Selecting a crystal by maximum gap near the Fermi level among point defects in crystals that contain tin

Here, 16 point defects in crystals that contain tin are candidates, and the task is to find one whose maximum gap near the Fermi level is 3.02 eV, within 0.10 eV. Maximum gap near the Fermi level is calculated for each in turn with PBEsol in VASP. Earlier calculations give the distance to the site's neighbours for each candidate, as listed below.

```
candidate,crystal structure,defect,mean distance to neighbours (Å)
Hf2CoAuSn2,R3m,"Fe-doped, cell of 24 atoms",2.609
SnO2,P4_2/mnm,"N-doped, cell of 24 atoms",2.108
TiPtSn,half-Heusler,"La-doped, cell of 24 atoms",2.822
ZnSnO3,R-3,"Ga-doped, cell of 40 atoms",2.060
Si3GeSn,Cm,"Bi-doped, cell of 30 atoms",2.687
Sn2SeS3,Imm2,"Cl-doped, cell of 24 atoms",2.774
Ba3Ti2SnO9,Cmm2,5.56% N,2.070
K2SnBr6,P2_1/c,4.17% Se,2.558
SnSiO4,C222_1,"Ta-doped, cell of 24 atoms",1.849
ZnSnBi2O6,R3,"As-doped, cell of 40 atoms",2.296
NaSnN,P6_3mc,12.5% Sb,2.147
Si5SnC6,P3m1,"Bi-doped, cell of 48 atoms",2.183
Sr2HfSnO6,I4/m,"In-doped, cell of 40 atoms",2.124
Ge3Sn3N8,P-6,"Sb-doped, cell of 28 atoms",2.029
Hf2GeSnO6,–,"Nb-doped, sheet, cell of 30 atoms",2.044
SnS2,I-42d,"Sb-doped, cell of 30 atoms",2.508
```

In earlier results for point defects in crystals that contain tin, crystals with a larger distance to the site's neighbours mostly show a smaller maximum gap near the Fermi level, and the candidates are chosen accordingly.

1. For the first candidate, La-doped TiPtSn, the result is 0.67 eV.
2. NaSnN with 12.5% Sb follows, as its distance to the site's neighbours of 2.147 Å is smaller and the last result was too low. The result is 0.85 eV.
3. Too low. Next comes Sb-doped Ge3Sn3N8, whose distance to the site's neighbours is smaller at 2.029 Å, and it gives 0.59 eV.
4. Sb-doped Ge3Sn3N8 moved the result away from the target. Distance to the site's neighbours is evidently not the only factor, and the search continues. Since the result is too low, Ta-doped SnSiO4 is chosen for its smaller distance to the site's neighbours (1.849 Å). It gives 3.06 eV.

With the target of 3.02 eV met within the tolerance, this crystal is the one that was looked for.